The search covers 13 crystals that contain molybdenum and seeks an elastic constant C12 of 195.77 GPa, within 6.00 GPa. Each step is one PBE calculation in SIESTA.

Earlier calculations give the formation energy of each candidate:

```
candidate,structure,formation energy (eV/atom)
Al2Mo,I4/mmm,-0.08
Al3Mo,I4/mmm,-0.26
ReMoP2,P-3m1,-0.34
HfMoN2,P-6m2,-1.12
MoSeO2,P4/mmm,-1.32
NiMoSi,half-Heusler,0.04
Zn3Mo,Cu3Au type,-0.08
TaMoC2,P-3m1,-0.13
Li2MoO4,spinel,-2.22
TaMo,CsCl type,-0.19
Ta2Mo,P-3m1,-0.10
PtMoSi,half-Heusler,0.08
Rb2MoO4,spinel,-2.15
```

In earlier results for crystals that contain molybdenum, formation energies and elastic constants C12 mostly rise together. A higher formation energy thus suggests a higher elastic constant C12. The first candidate is Al3Mo. Its elastic constant C12 comes out as 176.82 GPa. Too low, so next a crystal with a higher formation energy: NiMoSi, at 0.04 eV/atom. It gives 158.62 GPa. NiMoSi moved the result away from the target, against the rule of thumb. So formation energy is not all that counts. The search continues. Since the value is too low, the next candidate has a higher formation energy: PtMoSi, with 0.08 eV/atom. Result: 194.46 GPa. This matches the target of 195.77 GPa, so this crystal is the one sought. The search ends after three runs.